Target: a volume per atom of 15.658 Å³ for NbInPb2O6 (Amm2), within 0.040 Å³. Setting varied: biaxial strain in the (100) plane. Each run is calculated with SevenNet-0 in SevenNet 0.13.0. The set of permitted settings is limited to -2, -1, 0, +1 and +2 %.

The first run, at 0 %, gives 15.283 Å³. The current value is too low. Since stretching a crystal usually gives it more volume, the next run uses +2 %, which gives 15.656 Å³. This value is close enough to the target, and the search stops here.